The objective was a work function of 3.10 eV, within 0.04 eV, from one of 12 films with (10-10) faces that contain nitrogen. Candidates were calculated one after another in the unnamed code with r2SCAN. Earlier calculations had given the following values of mean nearest-neighbour distance for the candidates.

| candidate | crystal structure | film | mean nearest-neighbour distance (Å) |
|---|---|---|---|
| Ti3Mo3C2N4(10-10) | – | 7 Å, C at the surface | 2.0768 |
| Zr2TiN3(10-10) | – | 8 Å, Ti at the surface | 2.2031 |
| TaNb5N6(10-10) | P-62m | 13.3 Å | 2.1777 |
| MgSc2N(10-10) | P6_3/mmc | 11.1 Å | 2.4006 |
| WMoN2(10-10) | P-3m1 | 9.8 Å | 2.1126 |
| Nb2N3(10-10) | P-3m1 | 5.2 Å | 1.7803 |
| Cr2N(10-10) | P-31m | 8.2 Å | 1.8735 |
| Ta5Nb10C6N9(10-10) | – | 7 Å, C at the surface | 2.1473 |
| TaNb2N3(10-10) | R32 | 7.4 Å | 2.1393 |
| HfN(10-10) | NiAs type | 10.8 Å | 2.2231 |
| TiMoN2(10-10) | – | 7 Å, N at the surface | 2.0626 |
| Ta5Nb10P6N9(10-10) | – | 7 Å, P at the surface | 2.2582 |

The choice was guided by earlier results for films with (10-10) faces that contain nitrogen, among which a larger mean nearest-neighbour distance mostly went with a smaller work function. The initial candidate, HfN(10-10), yielded a work function of 3.94 eV. Since the value exceeded the target, MgSc2N(10-10) was chosen for its larger mean nearest-neighbour distance of 2.4006 Å. The result was 3.11 eV. MgSc2N(10-10) gave 3.11 eV and met the target. The search was closed after two runs.